This example shows how to search for the strain along [0001] under uniaxial stress that brings the uniaxial stress of CsSbP2O8 (P-3) to -0.673 GPa, within 0.060 GPa. Each run is an optB88-vdW calculation in CP2K. We are limited to a fixed set of settings here, namely -1.6, -0.8, +0.8 and +1.6 %, so no other values can be chosen.

The first run, at +1.6 %, gives 0.486 GPa. At the moment the value is too high. It helps to recall that more stretching needs more tensile stress. Following this, we choose +0.8 %, and the result is 0.480 GPa. That step was in the right direction but fell short, so we continue to -0.8 %, which gives -0.074 GPa. A linear estimate from the last two runs points to about -2.53 %. The nearest setting we can use is -1.6 %, and it gives -0.636 GPa. This lies within the tolerance, so the search is finished after four runs.